### Search for the biaxial strain in the (100) plane that gives MnN (I4/mmm) a target maximum atomic spin moment

The question is at which biaxial strain in the (100) plane the maximum atomic spin moment of MnN (I4/mmm) reaches 2.817 μB, within 0.010 μB. Calculations with PBEsol in the unnamed code answer it. The set of accessible settings is limited to -2, -1, 0, +1 and +2 %.

A first run at +2 % gives 2.872 μB. Run 1 used the outermost setting. The value was above the target. Settings past this end do not exist. The search therefore continues inward with 0 %. This run gives 2.758 μB. By a straight line through the last two points, the target lies near +1.0 %. +1 % is the nearest setting available. It yields 2.818 μB. This lies within the tolerance. The search ends after three runs.